Task: find the biaxial strain in the (001) plane that gives CoF2 (rutile) a maximum zone-centre phonon frequency without LO shift of 455 cm⁻¹, within 2 cm⁻¹. The answer comes from PBEsol calculations done in GPAW 26.7.0. The search is limited to the settings -1.6, -0.8, 0, +0.8 and +1.6 %, since runs are possible there and nowhere else.

A first run at 0 % gives 476 cm⁻¹.
That is too high. One run does not show which way to go, so a second run is made at +1.6 %. It gives 454 cm⁻¹.
This is within the tolerance, and the search ends after two runs.
By interpolation, the setting for exactly 455 cm⁻¹ is about +1.527 %.